### Share of Te replaced by Se required for a target density in NaSbTe2 (R-3m)

A target density of 5.155 g/cm³, with a tolerance of 0.020 g/cm³, is set for NaSbTe2 (R-3m). The required share of Te replaced by Se is located by calculations with PBEsol in VASP. Calculations can be carried out at 0, 25, 50, 75 and 100 % and at no other settings.

A first run is made at 25 % and gives 5.300 g/cm³. The value exceeds the target. Since the direction is not known from a single run, a second run is made at 75 %, giving 5.090 g/cm³. A linear estimate from the last two runs places the target at about 60 %. The run is made at 50 %, the nearest available setting, and gives 5.152 g/cm³. The result is close enough to 5.155 g/cm³, so the search is ended. In total, three runs were made.